### Picking out a crystal of wanted mean nearest-neighbour distance from crystals of three elements

Target: a mean nearest-neighbour distance of 2.6017 Å, within 0.0400 Å, from a pool of 11 crystals of three elements. Each run covers one candidate, using r2SCAN in the unnamed code. The candidates and their known mean atomic masses are as follows.

| candidate | mean atomic mass (u) |
|---|---|
| GaIn3As4 (R3m) | 89.23 |
| NiIrGe2 (Pmc2_1) | 99.04 |
| RbKSr6 (P-6m2) | 81.29 |
| TiSiO4 (P2) | 23.32 |
| Si2Ge2Sn (R3m) | 64.03 |
| TiMo3N4 (P-6m2) | 48.97 |
| Si2SnO6 (C2) | 30.10 |
| Zr4Si7Ge (Cm) | 52.84 |
| LiCo2O4 (spinel) | 26.97 |
| Nb2VN3 (P-6m2) | 46.46 |
| MgZnTe2 (R3m) | 86.22 |

The choice is guided by earlier results for crystals of three elements: where the mean atomic mass is higher, the mean nearest-neighbour distance is mostly larger as well.

The first candidate is TiSiO4, with a mean nearest-neighbour distance of 1.6830 Å. The value lies below the target. Next is Zr4Si7Ge, whose mean atomic mass of 52.84 u is higher, and it gives 2.5808 Å. Here the search ends, since this is the crystal that was looked for.